Finding the biaxial strain in the (0001) plane at which GaAlN2 (P3m1) reaches the wanted mean nearest-neighbour distance

For GaAlN2 (P3m1), the aim is to find the biaxial strain in the (0001) plane at which the mean nearest-neighbour distance becomes 1.928 Å, within 0.001 Å. This was done with PET-OMat-S, using UPET. I should say that runs are possible at -1, -0.5, 0, +0.5 and +1 % and at nothing in between.

The first run was at 0 %, with a result of 1.924 Å. Up to now the value is too low. It is known that stretching a crystal usually moves its atoms apart. Following that, the search moves on to +1 %, where the result is 1.931 Å. A straight line through the last two runs reaches the target at about +0.57 %. The nearest setting available is +0.5 %, which gave 1.928 Å. That meets the target within the tolerance, so there was no need to go further. In all, the search used three runs.

For reference, this is the full list of runs, in the same order as they were carried out.

\begin{tabular}{lr}
\hline
strain (\%) & mean nearest-neighbour distance (Å) \\
\hline
0 & 1.924 \\
1 & 1.931 \\
0.5 & 1.928 \\
\hline
\end{tabular}